The aim is to find the biaxial strain in the (001) plane at which the strain normal to the plane of ZnIn2Te4 (I-4) reaches 1.10 %, within 0.10 %. This is determined by calculations with LDA in GPAW 26.7.0. Results may be obtained at -1, -0.5, +0.5 and +1 %, but not at intermediate or other settings.

The initial run is made at +1 % and gives -1.04 %. At this stage the result was too low. It is known that a crystal that is stretched in a plane usually gets thinner across it. Accordingly, the search moved to -0.5 %, where the calculated value was 0.53 %. The straight line through the two most recent points crosses the target at about -1.04 %. A run at -1 %, the nearest available setting, gives 1.04 %. As this is within the tolerance of the target value, no further runs were made. The search required three runs.